Films with (100) faces selected by ionisation energy

Which of 11 films with (100) faces has an ionisation energy of 8.173 eV, to within 0.100 eV? The ionisation energy is obtained candidate by candidate from PBE calculations in CP2K. The geometries used here come from an earlier relaxation with PBEsol. The band gap of every candidate is known from earlier calculations and is given in the following table.

```
candidate,crystal structure,film,band gap (eV)
ScInN2(100),C2/m,20.6 Å,1.58
Zn5Te4Se(100),I-4,14.2 Å,1.24
Sc2GeTe2Se2(100),Imm2,5.6 Å,0.59
Cd2Hg3Te3Se2(100),Imm2,4.5 Å,1.61
ZrTiO4(100),C2/m,10.1 Å,1.94
MgSiO3(100),Pnma,7.4 Å,3.38
BaSrTiO4(100),I4mm,5.9 Å,1.80
Al4GaAs5(100),Imm2,4.0 Å,1.89
Zn2TeSe(100),Pmn2_1,8.3 Å,2.16
GaPO4(100),I-4,4.9 Å,3.07
SiGeSn(100),Ima2,"8.2 Å, H-capped",0.96
```

The choice of candidates rests on a trend seen in earlier results for films with (100) faces, where a larger band gap mostly comes with a higher ionisation energy.

The search begins with Sc2GeTe2Se2(100), whose ionisation energy comes out as 4.734 eV. The value lies below the target. The search therefore moves to GaPO4(100), with a larger band gap of 3.07 eV, and obtains 8.188 eV. This crystal thus meets the target of 8.173 eV within the tolerance and ends the search after two runs.